The task is to find which of 15 crystals of space group I4/mmm has a transverse speed of sound of 4.683 km/s, within 0.100 km/s. The transverse speed of sound is calculated for one candidate at a time with PBEsol in VASP.

Each candidate's mean atomic mass is known in advance. The values are:

```
candidate   mean atomic mass (u)
ZrFe2Si2                    51.8
CaCo2Ge2                    60.6
SnPb4Se2S3                 120.2
Sr4Sb2O                     87.1
ZnCd2N2                     63.6
CrN                         33.0
Zr2TaC3                     66.6
HfV2CN2                     53.4
Pd3Mo                      103.8
Y2Sc3N5                     38.3
Rb2NiO2                     52.3
NbNi2Si2                    53.3
NbW4                       165.7
TaGa3                       97.5
AuPdSn                     140.7
```

To choose the next candidate, the workflow relies on earlier results for crystals of space group I4/mmm: in these, a higher mean atomic mass mostly comes with a lower transverse speed of sound.

1. First up is Pd3Mo, with a result of 2.965 km/s.
2. The result is below the target. We move to a crystal with a lower mean atomic mass, ZrFe2Si2 at 51.8 u, and obtain 3.832 km/s.
3. The target lies above this result, so the search continues with CrN, which has a lower mean atomic mass of 33.0 u. It yields 4.702 km/s.

This is the crystal the search was looking for.